Below, the strain along [010] under uniaxial stress is varied for TiB (Pnma) until its volume per atom lies within 0.01 Å³ of 10.33 Å³. The calculations were done in VASP 6.6.1 with PBEsol. Results can be looked up for the settings -1.5, -1, -0.5 and 0 %, but not for any intermediate setting.

The search begins with a run at 0 %. The result is 10.40 Å³.

The value so far is too high. Since stretching a crystal usually gives it more volume, the next run moves to -0.5 %, which gives 10.37 Å³.

Drawing a straight line through the last two results, we expect the target at about -1.17 %. The run at -1 %, the nearest setting we can use, gives 10.33 Å³.

This is within tolerance: 10.33 Å³ at -1 %. The search took three runs.